Among 12 aluminium-doped crystals, which one reaches a maximum gap near the Fermi level of 2.59 eV within 0.20 eV? The maximum gap near the Fermi level is calculated for a single candidate at a time, using r2SCAN in VASP.

Before starting, we gather the distances to the site's neighbours of the candidates from earlier calculations, as shown in the table below.

| candidate | crystal structure | defect | mean distance to neighbours (Å) |
|---|---|---|---|
| CdAs2 | I4_122 | Al-doped, cell of 24 atoms | 2.583 |
| SiGe5N8 | R-3m | Al-doped, cell of 28 atoms | 1.895 |
| HfNiSn | half-Heusler | Al-doped, cell of 24 atoms | 2.579 |
| Rb2SnCl6 | Fm-3m | Al-doped, cell of 36 atoms | 2.315 |
| SnO2 | P4_2/mnm | Al-doped, cell of 24 atoms | 1.947 |
| SiGe3Sn2N8 | Pm | Al-doped, cell of 28 atoms | 1.848 |
| CdPbTeS | R3m | Al-doped, cell of 28 atoms | 2.788 |
| Si3N4 | I-43d | Al-doped, cell of 28 atoms | 1.855 |
| Ga2B3N5 | Cm | Al-doped, cell of 30 atoms | 1.842 |
| Li2SiO3 | Cmc2_1 | Al-doped, cell of 36 atoms | 1.745 |
| Si5Ge6Sn | P3m1 | Al-doped, cell of 48 atoms | 2.451 |
| Ge2TeSe | P3m1 | Al-doped, cell of 36 atoms | 2.764 |

To choose the next candidate, we rely on a trend seen in earlier results for aluminium-doped crystals: a larger distance to the site's neighbours mostly comes with a smaller maximum gap near the Fermi level.

1. Our first choice is Al-doped Li2SiO3. Its maximum gap near the Fermi level is 5.57 eV.
2. The result is above the target, so we pick a crystal with a larger distance to the site's neighbours. Al-doped Si5Ge6Sn, at 2.451 Å, gives 0.33 eV.
3. The result is below the target, so we pick a crystal with a smaller distance to the site's neighbours. Al-doped SnO2, at 1.947 Å, gives 2.15 eV.
4. Drawing a straight line through the last two points, we expect the target at a distance to the site's neighbours of roughly 1.825 Å. Al-doped Ga2B3N5, with 1.842 Å, is nearest among those left. Its result is 3.47 eV.
5. A linear estimate from the last two results places the target near a distance to the site's neighbours of 1.912 Å. The closest remaining candidate is Al-doped SiGe5N8, at 1.895 Å, which gives 2.70 eV.

This crystal meets the target of 2.59 eV within the tolerance, which ends the search after five runs.